The aim is to find the strain along [100] under uniaxial stress that brings the volume per atom of MgZn2O3 (Cm) to 12.44 Å³ within 0.01 Å³, using PET-OMat-S calculations performed in UPET 0.3.1. The available runs are restricted to the settings 0, +0.8, +1.6 and +2.4 %.

A first calculation at +0.8 % gives 12.38 Å³.

It is known that stretching a crystal usually gives it more volume. With the present value too low, the appropriate next setting is +2.4 %, and it gives 12.44 Å³. This lies within the tolerance, and the search is complete after two runs.